I looked for the biaxial strain in the (100) plane at which Co3NiSi8 (C2/m) has a mean nearest-neighbour distance of 2.3216 Å, within 0.0004 Å. The runs used PBE in VASP. We can only run it at 0, +0.8, +1.6 and +2.4 %.

I began with a run at 0 %. It came out at 2.3134 Å.

The value so far is too low. We know that stretching a crystal usually moves its atoms apart. So I tried +0.8 % next. It gives 2.3171 Å.

A straight line through the two latest results hits the target near +1.77 %. The nearest setting is +1.6 %, and there the result was 2.3194 Å.

From the last two runs, a linear estimate gives roughly +2.37 %. So I ran +2.4 %, the nearest setting. That gave 2.3215 Å.

This lies within the tolerance of the target. The search took four runs.